**Finding the strain along [0001] under uniaxial stress that gives YAl3O6 (R3) the minimum direct gap we want**

Our task is to find the strain along [0001] under uniaxial stress at which YAl3O6 (R3) has a minimum direct gap of 5.207 eV, within 0.020 eV. We shall do this by running PBE calculations in Quantum ESPRESSO. Note for beginners: the structures were not relaxed with the same method. That step was done beforehand with LDA. You cannot pick any setting you like, though. A run can be carried out at -3.6, -2.4, -1.2 and 0 % only.

The first run, at 0 %, gives 5.310 eV. Our first run sat at one end of the range of settings, and the value it gave was too high. The only way forward is towards the other end, so we try -2.4 % next and obtain 5.082 eV. Fitting a straight line to the last two runs puts the target at about -1.1 %. Running at the nearest available setting, -1.2 %, we obtain 5.200 eV. That falls within the tolerance, and the search is complete.

Here, in order, is the full list of runs that we have just worked through.

```
strain (%)	minimum direct gap (eV)
0	5.310
-2.4	5.082
-1.2	5.200
```